In2TeS (R-3m): the pressure is sought at which the lattice parameter a equals 4.149 Å within 0.001 Å. Runs use PBEsol in VASP. Runs are available only at 0, 0.5, 1 and 1.5 GPa.

The search begins at 0 GPa, with a result of 4.178 Å. The last result was too high. Given that pressure usually shortens the lattice parameters, 0.5 GPa is chosen next. It yields 4.168 Å.

From a straight line through the two latest results, the target is expected near 1.45 GPa. At 1.5 GPa, the nearest setting available, the result is 4.149 Å. This is within tolerance. The search ends.

Complete run log, in sequence:

```
pressure (GPa)	a (Å)
0	4.178
0.5	4.168
1.5	4.149
```